**Crystals of space group Cmmm with a prescribed density**

Which of the 13 crystals of space group Cmmm has a density of 2.40 g/cm³, within 0.20 g/cm³, is found by calculating candidates in turn with MACE-MPA-0 in MACE 0.3.16. Known in advance for every candidate: the mean atomic mass.

| candidate | mean atomic mass (u) |
|---|---|
| MnFe4Co3 | 56.9 |
| ZrHfSe4 | 97.6 |
| SrLaCuO4 | 50.6 |
| NbBiO4 | 61.0 |
| Mn3Ni4Pd | 63.3 |
| LaNi2Pd3 | 95.9 |
| MgAl3 | 26.3 |
| MnFe2Ni9 | 57.9 |
| TiAl2W | 71.4 |
| SiSn3O8 | 42.7 |
| TaCo2Mo | 98.7 |
| La2TaAlO7 | 54.3 |
| SrLiNb2O6 | 37.6 |

Earlier results for crystals of space group Cmmm show that those with a higher mean atomic mass mostly have a higher density. This guides the choice of the next candidate.

We start with MnFe4Co3. The result is 8.15 g/cm³.

Too high, so a lower mean atomic mass is chosen: MgAl3, at 26.3 u. Result: 2.45 g/cm³.

MgAl3 meets the target with 2.45 g/cm³, after two runs.